**Tuning the volume per atom of NiSe2 (Pa-3) by changing the biaxial strain in the (111) plane**

We searched for the biaxial strain in the (111) plane at which NiSe2 (Pa-3) had a volume per atom of 17.0 Å³, allowing a deviation of 0.1 Å³. All runs used PET-OMat-S in UPET. We restricted ourselves to -3, -1.5, 0, +1.5 and +3 %, because no calculations could be carried out at any other setting.

The first run, at 0 %, gave 17.5 Å³.

We were too high at this stage. Since stretching a crystal usually gives it more volume, we moved to −3 %, on the side that should correct this. That run gave 17.0 Å³. Since this was close enough to the target of 17.0 Å³, no further runs were needed.